### Candidate films that contain oxygen for a prescribed ionisation energy

The question is which of 14 films that contain oxygen has an ionisation energy of 9.6 eV, to within 0.2 eV. Candidates are calculated one after the other with HSEsol in VASP 6.6.1. All calculations start from structures that had been relaxed with PBE.

Earlier calculations give the band gap of each candidate. The values are listed below.

| candidate | crystal structure | film | band gap (eV) |
|---|---|---|---|
| MgCdSn2O6(0001) | – | 10 Å, Cd at the surface | 3.56 |
| Ba2Sr3O5(001) | – | 13 Å, Ba at the surface | 2.17 |
| BaMgAg2O4(001) | – | 9 Å, Mg at the surface | 1.89 |
| GeO2(0001) | P3_121 | 7.7 Å | 4.19 |
| MgZnO2(11-20) | R3m | 8.2 Å | 3.44 |
| LaYCu2O4(11-20) | – | 8 Å, Y at the surface | 3.78 |
| MgGeO3(001) | C2/c | 10.3 Å | 3.75 |
| Mg3SeO2(11-20) | P-3m1 | 9.9 Å | 0.62 |
| InCuO2(11-20) | P6_3/mmc | 8.4 Å | 1.43 |
| ZrGeO4(100) | I-4m2 | 3.9 Å | 4.76 |
| SiGeO4(010) | Cmmm | 6.2 Å | 3.97 |
| Sr3Mn2O5(001) | – | 13 Å, Mn at the surface | 1.97 |
| NaAgO(110) | half-Heusler | 6.0 Å | 1.38 |
| CdPdO2(110) | Pmna | 7.0 Å | 1.75 |

The choice among candidates rests on a trend seen earlier for films that contain oxygen. There, a higher ionisation energy mostly accompanies a larger band gap.

For the first candidate, BaMgAg2O4(001), the ionisation energy is 6.3 eV. Since the result is too low, a candidate with a larger band gap is chosen. GeO2(0001) has a band gap of 4.19 eV and gives 9.6 eV. With this result the sought crystal is found. The search is complete.